The aim of this series of runs is to find the biaxial strain in the (001) plane at which the band gap of Na2Sb2TeSe3 (Pm) reaches 0.813 eV, within 0.010 eV. Each run is a PBE+D3(BJ) calculation in SIESTA. Runs can be carried out at -3, -2, -1 and 0 % and at no other settings.

Starting at 0 %, the value obtained is 0.784 eV. The search began at one end of the settings, where the result turned out too low. Only one direction was left open after that, and the following run, at -2 %, gave 0.907 eV. The results at -2 % and 0 % bracket the target. The next calculation is therefore done at -1 %, in between, and yields 0.848 eV. No setting met the tolerance. -1 % and 0 % are neighbouring settings whose results lie on either side of the target of 0.813 eV, but neither comes close enough. The closer of the two is 0 %, with 0.784 eV, and a straight line between the two results reaches the target at about -0.5 %.

All of the runs discussed so far are collected in the following table, in the order in which they were made.

```
strain (%)  band gap (eV)
0                   0.784
-2                  0.907
-1                  0.848
```